We look for a crystal among 11 crystals that contain germanium whose formation energy is -1.8450 eV/atom, to within 0.1000 eV/atom. Each candidate is calculated in turn with PBEsol, using CP2K.

Previous calculations have established the mean nearest-neighbour distance of each candidate. These values are collected here.

| candidate | structure | mean nearest-neighbour distance (Å) |
|---|---|---|
| Mg2GeSnS6 | R3 | 2.4703 |
| BaGeO3 | cubic perovskite | 2.1366 |
| Ge3Sn2Te3Se2 | Cm | 2.7961 |
| GeSnO3 | Amm2 | 1.9910 |
| GeSnPb6 | P-42m | 2.8778 |
| Zr2Si3Ge3C2 | R3m | 2.1830 |
| MgZnGe2O6 | R3 | 1.9215 |
| SiGe3 | P3m1 | 2.4431 |
| ZrHf2GeO8 | Pmm2 | 2.0042 |
| Lu2AgGe2 | P4/mbm | 2.6979 |
| Si3Ge7 | R3m | 2.4284 |

For crystals that contain germanium, previous results indicate that the formation energy is mostly higher where the mean nearest-neighbour distance is larger. This trend is used to choose candidates. For SiGe3, the first crystal calculated, the result is 0.0328 eV/atom. That is above the target, so we choose GeSnO3, whose mean nearest-neighbour distance of 1.9910 Å is smaller. It gives -1.1903 eV/atom. The result lies above the target. We therefore move to a smaller mean nearest-neighbour distance and calculate MgZnGe2O6 (1.9215 Å), which yields -1.8598 eV/atom. This crystal is the one sought, and the search ends with three runs in total.